Finding a crystal with a wanted basal-plane phonon-limited resistivity at 300 K among crystals of space group P3m1

The task is to pick from 11 crystals of space group P3m1 the one whose basal-plane phonon-limited resistivity at 300 K is 32.31 μΩ cm, to within 2.00 μΩ cm. Each candidate in turn is calculated with PBEsol, using the unnamed code.

The Drude plasma energy of every candidate is known from earlier calculations. The table lists them.

```
candidate,Drude plasma energy (eV)
Al3CoCu,4.721
TaMoAsC,3.002
HfNbCN,3.382
InAgAu2,6.589
TaMo2CN2,4.030
Cu2AgIr,6.813
HfMoCO,2.469
Ta2V2CN,4.168
TaSiC2,3.875
In2Cu2Au,6.836
NiRhRu2,6.502
```

For crystals of space group P3m1, earlier results show that a higher Drude plasma energy mostly goes with a lower basal-plane phonon-limited resistivity at 300 K. This guides the choice.

First comes Ta2V2CN, with a result of 23.20 μΩ cm. The value is too low. Next comes HfNbCN, whose Drude plasma energy is lower, at 3.382 eV. It gives 32.94 μΩ cm. HfNbCN gives 32.94 μΩ cm and so meets the target. That took two runs.